Which of 15 crystals that contain zirconium has an effective hole mass of 0.30 mₑ, within a tolerance of 0.06 mₑ? To answer this, the effective hole mass of individual candidates is calculated in turn with PBEsol in GPAW.

Previous calculations have established the band gap of each candidate. The table below presents these values.

| candidate | band gap (eV) |
|---|---|
| Zr2SiGeO8 (Pm) | 2.328 |
| ZrGe2SnO6 (R3m) | 2.269 |
| Zr2Hf2TeSe3S4 (P1) | 1.288 |
| ZrSi2GeO8 (C2/m) | 2.988 |
| ZrSi3Ge2N8 (R-3m) | 0.696 |
| Zr3GeO8 (C2/m) | 2.223 |
| ZrTiSn2O6 (I4mm) | 1.398 |
| Zr3HfO8 (Pm) | 4.255 |
| ZrHfSe4 (Pc) | 0.538 |
| BaZrAl2O6 (I-42m) | 3.023 |
| ZrSnO3 (P4mm) | 1.242 |
| ZrHfO4 (R-3m) | 3.423 |
| CaZrAl2O6 (R32) | 3.702 |
| ZrTiSnPbO6 (Pmm2) | 1.452 |
| ZrTiO4 (Pmma) | 2.064 |

Among crystals that contain zirconium, a larger band gap has generally been found to accompany a larger effective hole mass in earlier results. The selection of candidates is guided accordingly. For ZrHfO4, the first crystal considered, the effective hole mass comes out as 0.70 mₑ. Since the result exceeds the target, the next candidate is chosen with a smaller band gap. This is ZrSi2GeO8, with a band gap of 2.988 eV, and its calculation yields 1.49 mₑ. With ZrSi2GeO8, the result diverged from the target in spite of the rule of thumb, which suggests that more than the band gap is involved. Since the result exceeds the target, the next candidate is chosen with a smaller band gap. This is ZrSnO3, with a band gap of 1.242 eV, and its calculation yields 0.50 mₑ. Drawing a straight line through the two most recent results, the target corresponds to a band gap of roughly 0.889 eV. Among the candidates left, ZrSi3Ge2N8, with 0.696 eV, lies closest, and its calculation gives 0.50 mₑ. To lower the result, a candidate with a smaller band gap is selected, namely ZrHfSe4 (0.538 eV). It yields 0.26 mₑ. With this result, the crystal sought has been found, the target of 0.30 mₑ having been met after five runs.